We search 11 crystals of four elements for an electronic permittivity of 4.06, allowing 0.20. The electronic permittivity of each candidate is computed separately with PBE in VASP.

Below is the minimum direct gap of each candidate, as obtained in earlier calculations.

\begin{tabular}{lrr}
\hline
candidate & structure & minimum direct gap (eV) \\
\hline
Mg2TiGeO6 & R3 & 3.210 \\
SiGeSn2O8 & Imm2 & 1.380 \\
KLaZr2O6 & P4/mmm & 3.260 \\
Al5GaAs4P2 & Cm & 1.692 \\
HfAl2CdO6 & P-3m1 & 1.819 \\
CaLiInF6 & P-31c & 5.443 \\
ScBiSO2 & I4mm & 2.211 \\
Zn2SiGeN4 & P2\_1 & 2.536 \\
Li2WGeO6 & R-3 & 3.074 \\
Ba2CaTeO6 & I4/m & 3.080 \\
LaYAl2O6 & P-3m1 & 3.645 \\
\hline
\end{tabular}

Earlier results for crystals of four elements show that those with a larger minimum direct gap mostly have a lower electronic permittivity. This guides the choice of candidates.

The first result, for Zn2SiGeN4, is 5.35. Too high. The next choice is Mg2TiGeO6, whose minimum direct gap of 3.210 eV is larger, and its result is 4.31. From the last two results, a linear estimate points to a minimum direct gap of roughly 3.372 eV. Among those left, KLaZr2O6 is closest with 3.260 eV. It returns 4.74. KLaZr2O6 did not follow the expected trend: its result lies further from the target. Other factors besides the minimum direct gap matter, and the search continues. To bring the value down, the next candidate has a larger minimum direct gap. This is LaYAl2O6 at 3.645 eV, giving 3.94. That meets the target of 4.06 within the tolerance. The search ends here, after four runs.